### Searching among nickel-doped crystals for a target change in volume per atom

For a set of 10 nickel-doped crystals, the task is to find one with a change in volume per atom of -0.42 %, within 0.05 %. Candidates are calculated one by one with PET-OMat-S in UPET 0.3.1. Earlier calculations give the following values of distance to the site's neighbours for the candidates.

\begin{tabular}{lrrr}
\hline
candidate & crystal structure & defect & mean distance to neighbours (Å) \\
\hline
TaCu3S4 & P-43m & Ni-doped, cell of 32 atoms & 2.318 \\
TiSi & Cmmm & Ni-doped, cell of 32 atoms & 2.703 \\
MgAuPd6 & P4/mmm & Ni-doped, cell of 32 atoms & 2.787 \\
Cu & fcc & Ni-doped, cell of 27 atoms & 2.542 \\
LuRu2Si2 & I4/mmm & Ni-doped, cell of 25 atoms & 2.420 \\
BaTiO3 & P6\_3/mmc & Ni-doped, cell of 30 atoms & 2.092 \\
V5S4 & I4/m & Ni-doped, cell of 27 atoms & 2.483 \\
AlCuTe2 & P3m1 & Ni-doped, cell of 36 atoms & 2.501 \\
Cr4AlCuS8 & F-43m & Ni-doped, cell of 28 atoms & 2.372 \\
Au & hcp & Ni-doped, cell of 36 atoms & 2.875 \\
\hline
\end{tabular}

The next candidate was chosen using a trend from earlier results for nickel-doped crystals: a larger distance to the site's neighbours mostly goes with a smaller change in volume per atom.

Starting with Ni-doped Cr4AlCuS8, the calculated change in volume per atom is -1.11 %.

Since the value is too low, the next candidate is Ni-doped BaTiO3, with a smaller distance to the site's neighbours of 2.092 Å. Its result is 1.26 %.

The last two results give a linear estimate of about 2.290 Å for the distance to the site's neighbours. Among the candidates left, Ni-doped TaCu3S4 is closest with 2.318 Å, and its result is -0.37 %.

The result matches the target of -0.42 % within the tolerance, so this crystal is the one sought.